A search over the strain along [001] under uniaxial stress for a target density of BaNaTiBiO6 (F-43m)

For BaNaTiBiO6 (F-43m), the density depends on the strain along [001] under uniaxial stress. The aim is a density of 6.286 g/cm³, within 0.007 g/cm³. We calculate it with PBEsol in CP2K 2026.2. Calculations are available only at the following settings: -2, -1, 0, +1 and +2 %.

At +1 %, the starting point, the value is 6.208 g/cm³. The current value is too low. We recall that stretching a crystal usually lowers its density. This points to 0 % as the next setting, and the calculation gives 6.246 g/cm³.

A linear estimate from the last two results points to about -1.1 %. We take the closest setting, -1 %, and obtain 6.284 g/cm³. The result is close enough to 6.286 g/cm³. The search is complete after three runs.